Finding the share of O replaced by S that gives BaO (NiAs type) a target density

For BaO (NiAs type), we search for the share of O replaced by S that gives a density of 4.771 g/cm³ within 0.080 g/cm³, using SevenNet-l3i5 in SevenNet 0.13.0. The data set contains runs at 0, 25, 50, 87.5 and 100 % only.

The search begins at 100 %, which gives 4.223 g/cm³. The search opens at the extreme setting, and the result falls short of the target. Settings on one side are all that is left, and the next run, at 87.5 %, yields 4.364 g/cm³. A straight line through the last two runs reaches the target at about 51 %. The nearest available setting is 50 %, which gives 4.764 g/cm³. That matches the target of 4.771 g/cm³ within the tolerance, and the search ends after three runs.